Our task concerns AlCo (CsCl type). We look for the share of Co replaced by Ir at which its mean nearest-neighbour distance is 2.61 Å, within 0.01 Å. The calculations use MACE-MPA-0 and run in MACE. Keep in mind that only a few settings are available. They are 0, 33.3, 66.7 and 100 %.

We begin at 0 %. The first run gives 2.47 Å. A result that is too low at the outermost setting leaves only one direction open. The subsequent run therefore used 66.7 %, for which the value was 2.54 Å. We moved in the right direction, but not far enough. The next run is further on, at 100 %. It gives 2.61 Å. This value lies within the tolerance. The search ends after three runs.